Finding the share of Cu replaced by Al that gives Cu (fcc) a chosen shear modulus

The aim here is to find the share of Cu replaced by Al at which the shear modulus of Cu (fcc) reaches 40.2 GPa, to within 1.0 GPa. This was done with calculations using PBEsol in VASP 6.6.1. Because the available runs cover just 0, 25, 75 and 100 %, the question can only be answered to the resolution of these settings.

The first run, at 100 %, gives 35.7 GPa.

The first run used the setting at one end of the available range, and the value it gave was too low. This meant that only the settings on one side of it were left to try, so the next run used 75 %, which gave 40.0 GPa. The result is within the tolerance of the target, so the search finished after two runs.